The question addressed here is which of 15 crystals of space group P4/mmm that contain cadmium reaches a longitudinal speed of sound of 3.70 km/s, with a tolerance of 0.09 km/s. It is answered by calculating the longitudinal speed of sound with PBEsol in VASP, candidate by candidate. The volume per atom of each candidate is known from earlier calculations and is listed below.

| candidate | volume per atom (Å³) |
|---|---|
| CdCuO2 | 11.42 |
| CdPb | 25.95 |
| MnCd2 | 21.10 |
| ZnCdCu2O4 | 10.44 |
| CdHgS2 | 20.09 |
| ZnCdO2 | 11.60 |
| Cd2Rh | 20.39 |
| HgCdSe2 | 22.66 |
| Cd3BN3 | 13.30 |
| CdPd | 16.58 |
| CsCd4P3 | 25.23 |
| Cd4Te3Se | 25.97 |
| CaCdF4 | 13.22 |
| CdCu | 15.45 |
| CdCoO2 | 11.34 |

Earlier results for crystals of space group P4/mmm that contain cadmium show that those with a larger volume per atom mostly have a lower longitudinal speed of sound. This trend guides the choice of the next candidate. Calculated first, CdPb gives a longitudinal speed of sound of 2.49 km/s. With the value too low, CdHgS2 is chosen next for its smaller volume per atom of 20.09 Å³. The calculation returns 3.95 km/s. Linear estimation from the two latest results points to a volume per atom near 21.09 Å³. The remaining candidate closest to this is MnCd2 (21.10 Å³), for which the result is 3.71 km/s. This is close enough to the target of 3.70 km/s, and the search concludes with this crystal after three runs.